The task is to find one of 11 crystals that contain selenium whose maximum zone-centre phonon frequency without LO shift is 131.4 cm⁻¹, within 10.0 cm⁻¹. The maximum zone-centre phonon frequency without LO shift is obtained from calculations with MACE-MPA-0 in MACE 0.3.16, made for a single candidate at a time. As a starting point, the following table lists the volume per atom for each candidate, as known from earlier calculations.

| candidate | structure | volume per atom (Å³) |
|---|---|---|
| HgPbSe2 | R-3m | 26.881 |
| La2TiAlSe6 | P4/mmm | 24.058 |
| In4TeSeO4 | C2/m | 19.529 |
| CsSe2O6 | Fd-3m | 13.884 |
| Lu4ZrSe4O4 | C2/m | 18.940 |
| ZrHf2NbSe8 | P-4m2 | 23.466 |
| Mg2CdSnSe4 | P4/mmm | 23.547 |
| Mn5CuSe6 | R-3 | 19.660 |
| Mg3CdTe3Se | Pmm2 | 33.112 |
| NbPtSe2S2 | Imm2 | 21.723 |
| Ge4TeSeS2 | C2/m | 22.450 |

Earlier results for crystals that contain selenium show that those with a larger volume per atom mostly have a lower maximum zone-centre phonon frequency without LO shift. This guides the choice among the candidates.

The first candidate is La2TiAlSe6, whose maximum zone-centre phonon frequency without LO shift comes out as 314.7 cm⁻¹.

Being too high, this points towards a larger volume per atom. The candidate HgPbSe2, with a volume per atom of 26.881 Å³, gives 125.7 cm⁻¹.

The value lies within the tolerance, so this is the crystal the search was meant to find.